Goal of this workflow: among 13 crystals that contain cadmium, find one whose formation energy is within 0.050 eV/atom of -0.334 eV/atom. The candidates are calculated one at a time in CP2K at the LDA level. From earlier calculations, the mean nearest-neighbour distance of every candidate is already known:

```
candidate     structure  mean nearest-neighbour distance (Å)
CdHgSeS            Pmm2                                2.548
Cd4HgTe4S          Imm2                                2.681
Cd2Si2P3I3           Cm                                2.563
ZrCdS3             R-3c                                2.478
Zn3CdO4            Amm2                                1.963
Y6AlGaCd2S14         P3                                2.470
MgCd3HgS5           R3m                                2.493
CdHg2Te2S          P3m1                                2.656
CdSnS2           P4/mmm                                2.762
Cd4HgTe5            R3m                                2.794
GaCd2AgSe4        I-42m                                2.483
Cd2As3P              C2                                2.425
Cs2CdSe2O6         R-3m                                2.029
```

Previous results for crystals that contain cadmium show formation energy mostly increasing with mean nearest-neighbour distance, so the candidates are chosen with that in mind.

1. We start with ZrCdS3, which gives -1.188 eV/atom.
2. That is too low, so we move to a crystal with a larger mean nearest-neighbour distance: Cd4HgTe5, at 2.794 Å. It gives -0.325 eV/atom.

The result lies within the tolerance, which makes this crystal the answer.